The work function is to be calculated with PBEsol in GPAW, one crystal at a time, until one of 13 films that contain aluminium is found with a value of 3.7 eV, within 0.1 eV.

For each candidate, the table lists the mean nearest-neighbour distance obtained in earlier calculations.

```
candidate         crystal structure                    film  mean nearest-neighbour distance (Å)
AlCoRh(11-20)                  P3m1                   4.0 Å                                 2.43
Ti2Al3Pt3(111)                    –  9 Å, Pt at the surface                                 2.63
ZnAl2(001)                     Immm                  16.9 Å                                 2.76
AlB2(11-20)                  P6/mmm                   7.5 Å                                 1.91
Al4Ni3(001)                    C2/m                   9.1 Å                                 2.38
Al2GaAs3(001)                  Immm                  16.8 Å                                 2.58
AlWAs(110)                     I4mm                   4.6 Å                                 2.55
TaMn2Al(110)                Heusler                   8.4 Å                                 2.53
YAl(110)                  CsCl type                   7.6 Å                                 3.09
SrYAl4Si4(11-20)                  –   8 Å, Y at the surface                                 2.60
TiAl3(111)               Cu3Au type                   4.6 Å                                 2.73
Y2Al3As2(001)                  C2/m                  21.0 Å                                 2.73
AlCd(10-10)                    R-3m                   4.3 Å                                 2.84
```

Among films that contain aluminium, a larger mean nearest-neighbour distance has mostly gone together with a smaller work function in earlier results. The search uses this as a guide.

Candidate 1 is TaMn2Al(110), giving 4.7 eV. The value is too high. We move to a larger mean nearest-neighbour distance and take YAl(110) (3.09 Å), which gives 3.7 eV. This value satisfies the tolerance, and the search among the crystals stops with this one.